Calculations with PET-OMat-S in UPET 0.3.1, one candidate at a time, are used to find which of 13 crystals of space group P-3m1 has a mean nearest-neighbour distance of 2.820 Å, within 0.030 Å. To guide the search, we use the mean atomic mass of each candidate, which is already available:

| candidate | mean atomic mass (u) |
|---|---|
| Fe2TeSe | 80 |
| TaSn | 150 |
| Mn3In2Co6Sb | 72 |
| CsFeMo2O8 | 42 |
| Cs2PtC2 | 97 |
| Cu4AgS4 | 54 |
| HfTa2C3 | 96 |
| Ge2Sn | 88 |
| LiCuB2C2 | 19 |
| Mg2PbN2 | 57 |
| Ta2CrC3 | 75 |
| TaV | 116 |
| WMoSb2 | 131 |

For crystals of space group P-3m1, earlier results suggest that the mean nearest-neighbour distance tends to be larger when the mean atomic mass is higher. We let this guide the search.

1. The first candidate is Mg2PbN2, and its mean nearest-neighbour distance comes out as 2.275 Å.
2. The value falls short, which points to a crystal with a higher mean atomic mass. For WMoSb2 (mean atomic mass 131 u) the calculation yields 2.755 Å.
3. From a straight line through the last two results we estimate a mean atomic mass of 141 u. The nearest candidate left is TaSn, with 150 u, giving 2.809 Å.

That matches the target of 2.820 Å, and the search is complete.